We want to find the share of Cd replaced by Zn at which CdTe (zinc blende) has a density of 5.758 g/cm³, within 0.008 g/cm³. The runs are done with PBEsol in the unnamed code. Keep in mind that calculations are available only at 0, 25, 50, 75 and 100 %, so the answer has to be one of these settings.

We start at 50 % and obtain 5.813 g/cm³.

This is too high, and one run does not tell us which way to go. A second run at 0 % gives 5.834 g/cm³.

Moving away from the target tells us to reverse. A run at 100 % yields 5.743 g/cm³.

The linear estimate through the last two runs is about 84 %. At 75 %, the nearest setting available, the result is 5.782 g/cm³.

We have run out of settings. The results for 75 % and 100 %, two neighbours in the list, bracket the target of 5.758 g/cm³, but each misses it by more than the tolerance allows. The nearer one is 100 % with 5.743 g/cm³. Linear interpolation between the two suggests a value of about 90 % would hit the target.

The table below lists all runs described above, in the order in which they were made.

```
share replaced (%)  density (g/cm³)
50                            5.813
0                             5.834
100                           5.743
75                            5.782
```